To find which of 10 crystals that contain gallium reaches a band gap of 0.47 eV (within 0.07 eV), I calculated candidates one after the other using PBEsol in FLEUR MaX-R8.1. Relaxation of the structures was done earlier, with r2SCAN.

Each candidate's mean atomic mass was known in advance:

| candidate | mean atomic mass (u) |
|---|---|
| Ga3AlAs4 (P-43m) | 67 |
| Ti2GaN (R3m) | 45 |
| Ga3SbAsP (P3m1) | 73 |
| Ga3In2Sb5 (R3m) | 105 |
| GaAlN2 (Pca2_1) | 31 |
| GaN (P4_2/mnm) | 42 |
| Ga4FeIr3 (Im-3m) | 114 |
| SrGaSnH (P3m1) | 69 |
| GaInSb2 (R3m) | 107 |
| Al3Ga3Sb2As3P (P31m) | 66 |

The guide here was a trend from earlier results for crystals that contain gallium, in which a higher mean atomic mass mostly comes with a smaller band gap.

First up was GaInSb2, with a result of 0.00 eV.

That is too low, so the next candidate needed a lower mean atomic mass: Ga3In2Sb5, with 105 u. It gave 0.00 eV.

With the result too low, Ga3SbAsP came next because of its lower mean atomic mass (73 u). It gave 0.00 eV.

Too low, so I picked Al3Ga3Sb2As3P, whose mean atomic mass of 66 u is lower. Its result was 0.88 eV.

Going by a straight line through the last two results, a mean atomic mass of about 69 u should hit the target. That made SrGaSnH, with 69 u, the next choice, and it gave 0.46 eV.

That puts it within the tolerance, so I stopped the search with this crystal.